Among 12 crystals of space group R3m that contain arsenic, which one has a volume per atom of 26.155 Å³ (within 0.500 Å³)? We compute candidates singly with MACE-MPA-0 in MACE.

For each candidate, the mean atomic mass is already known:

| candidate | mean atomic mass (u) |
|---|---|
| GaIn3SbAs3 | 95 |
| GaFeAs2O6 | 37 |
| Ga4As3P | 67 |
| MgSnAsP | 62 |
| In4As3P | 89 |
| In2SbAs | 107 |
| Ga8As4P3N | 60 |
| Ga4CdAs4Se | 77 |
| Al4Sb2AsN | 55 |
| Ga5Sb3As2 | 86 |
| CoAgSi2As2 | 62 |
| Al4As3P | 45 |

Among crystals of space group R3m that contain arsenic, a higher mean atomic mass mostly goes with a larger volume per atom, according to earlier results. This guides our choice of candidates.

1. The first candidate is GaIn3SbAs3, and its volume per atom comes out as 29.737 Å³.
2. That is too high, so we take a crystal with a lower mean atomic mass: Ga5Sb3As2, with 86 u. It gives 27.397 Å³.
3. Fitting a straight line to the last two results places the target at a mean atomic mass of about 81 u. Ga4CdAs4Se, at 77 u, is the closest of those left, and its result is 24.821 Å³.

The results so far and the search rule put the mean atomic mass of the wanted crystal between 77 u and 86 u. No untried candidate falls in that range, so the search ends without a match. The closest result belongs to Ga5Sb3As2, with 27.397 Å³.